Target lattice parameter a of Sr2ZrHfO6 (Amm2) via control of pressure

This search determines the pressure that brings the lattice parameter a of Sr2ZrHfO6 (Amm2) to 8.230 Å, within 0.004 Å. Calculations use AM05 and are performed in SIESTA. Runs are available only at the following settings: 0, 2, 4 and 6 GPa.

Starting at 4 GPa, the result is 8.169 Å. The current result is too low. It is known that pressure usually shortens the lattice parameters. Accordingly, 0 GPa is chosen next. Result: 8.228 Å. This value lies within the tolerance around the target of 8.230 Å, so the search stops here.